For Zn2TeS (R3m), I searched for the biaxial strain in the (0001) plane that brings the volume per atom to 23.523 Å³ ± 0.050 Å³. All runs used PBE+D3 in CP2K. Only the settings -1.6, -0.8, 0, +0.8 and +1.6 % are open to me for calculations.

At 0 %, the first result was 24.061 Å³. At this point the result is too high. I know that stretching a crystal usually gives it more volume, so the next setting to try is -0.8 %. It gave 23.796 Å³. From a straight line through the last two runs I expected the target near -1.62 %. The run at -1.6 %, the nearest setting, gave 23.541 Å³. The result lies within the tolerance of the target, so no further runs are needed.